The density of Fe3SO6 (R3) should come to 5.08 g/cm³, within 0.04 g/cm³. Runs with PBEsol in GPAW 26.7.0 search for the pressure that gives it. Calculations can be done at 0, 5, 10 and 15 GPa and at no other settings.

First run at 5 GPa: 4.56 g/cm³. The current result is too low. This points to 15 GPa, because pressure raises the density, and the run at 15 GPa gives 5.09 g/cm³. That is close enough to the target of 5.08 g/cm³, and the search stops after two runs. Exactly 5.08 g/cm³ would lie at about 14.81 GPa, interpolated between runs.